The question is which strain along [0001] under uniaxial stress gives ZnS (wurtzite) a volume per atom of 19.12 Å³, with a tolerance of 0.01 Å³. Runs with PBEsol in Quantum ESPRESSO settle it. Our calculations admit no settings other than -0.5, 0, +0.5 and +1 %.

We begin at 0 % and obtain 19.17 Å³. The value so far is too high. Since stretching a crystal usually gives it more volume, the next run moves to -0.5 %, which gives 19.12 Å³. This meets the target 19.12 Å³ within the tolerance and ends the search after two runs.